At which share of Ga replaced by Al does the band gap of GaInSeS (Pm) come to 1.161 eV, within 0.020 eV? I settle this with PBE+rVV10L calculations in VASP. The crystal structures were relaxed beforehand with PBE+D3(BJ). The set of settings I can compute is fixed to 0, 25, 50, 75 and 100 %, and no other setting can be checked.

I begin with a run at 25 % and obtain 0.745 eV. With the value below the target and only one run done, I probe at 50 %. The result is 0.962 eV. The linear estimate from the last two runs is about 73 %. The closest setting is 75 %. It gives 1.045 eV. The value moved toward the target without reaching it, so I continue to 100 %. It gives 1.153 eV. With this the target is met, and I close the search after four runs.